Among 9 crystals of space group R-3c, we search for one with a minimum direct gap of 2.15 eV within 0.10 eV, calculating each candidate separately with HSE06 in VASP. The table below lists the formation energy of every candidate, taken from earlier calculations.

| candidate | formation energy (eV/atom) |
|---|---|
| ScAlO3 | -3.3715 |
| SrHfO3 | -3.5507 |
| SrTiO3 | -3.3219 |
| LaAlS3 | -1.7181 |
| LaAlSe3 | -1.5106 |
| AlBiO3 | -2.0996 |
| SrZrO3 | -3.4633 |
| TlPbBr3 | -1.0147 |
| LaAlO3 | -3.5003 |

For crystals of space group R-3c, earlier results show that a higher formation energy mostly goes with a smaller minimum direct gap, and the choice of candidates followed this trend.

Starting with LaAlO3, the calculated minimum direct gap is 5.54 eV. This is too high, so a crystal with a higher formation energy is next: LaAlSe3, whose formation energy is -1.5106 eV/atom. It gives 1.31 eV. The last two results give a linear estimate of about -1.9057 eV/atom for the formation energy. Among the candidates left, LaAlS3 is closest with -1.7181 eV/atom, and its result is 2.21 eV. This crystal meets the target within the tolerance, which ended the search after three runs.